Setting the band gap of Ba3Ti2SnO9 (Amm2) by strain along [001] under uniaxial stress

Target: a band gap of 2.346 eV for Ba3Ti2SnO9 (Amm2), within 0.006 eV. Setting: strain along [001] under uniaxial stress. Method: PBE in VASP. The available settings are limited to 0, +0.8, +1.6 and +2.4 %.

At 0 %, the first result is 2.323 eV.

Run one used an extreme setting, and its value was too low. That leaves settings on one side only, and +0.8 % comes next, giving 2.348 eV.

This is close enough to 2.346 eV, and the search ends.